Using PBEsol in Quantum ESPRESSO 7.5, we look for the biaxial strain in the (11-20) plane at which the in-plane stress of SiC (wurtzite) equals 7.92 GPa to within 0.90 GPa. Keep in mind that calculations are available only at -1.6, -0.8, +0.8 and +1.6 %, so the answer has to be one of these settings.

At −1.6 %, the first calculation yields −9.19 GPa. So far the result is too low. Recall that more stretching needs more tensile stress. Following that, we try −0.8 % next and obtain −4.52 GPa.

A straight line through the last two runs reaches the target at about +1.33 %. The nearest available setting is +1.6 %, which gives 8.49 GPa. The result lies within the tolerance, and we are done.